Problem: at which biaxial strain in the (001) plane does the density of ZrVSe4 (Pc) reach 5.965 g/cm³, within 0.007 g/cm³? Calculations with PBEsol in VASP answer this. Only the following settings are available for calculation: -0.8, 0, +0.8 and +1.6 %.

First run: -0.8 %, result 6.019 g/cm³. The last result is too high, and stretching a crystal usually lowers its density. Accordingly, 0 % is tried next. It yields 5.967 g/cm³. The result lies within the tolerance, and the search stops here, after two runs.